At which biaxial strain in the (100) plane does the mean nearest-neighbour distance of Sn4Se3S5 (Cm) come to 2.565 Å, within 0.002 Å? This is answered with calculations using PET-OMAD-S in UPET. The choice is limited to -4.5, -3, -1.5 and 0 %, because runs were possible only at these settings.

We start at 0 %, which gives 2.610 Å. Up to this point the value was too high. It is known that stretching a crystal usually moves its atoms apart, so the search moved to −3 % and obtained 2.581 Å. A linear estimate from the last two runs puts the target at about −4.7 %, so the next run is at −4.5 %, the nearest setting available. It gives 2.566 Å. The result lies close enough to 2.565 Å to count as a match, and the search stopped here.

The complete set of runs, in the order in which they were made, is shown in the table below.

```
strain (%)  mean nearest-neighbour distance (Å)
0                                         2.610
−3                                        2.581
−4.5                                      2.566
```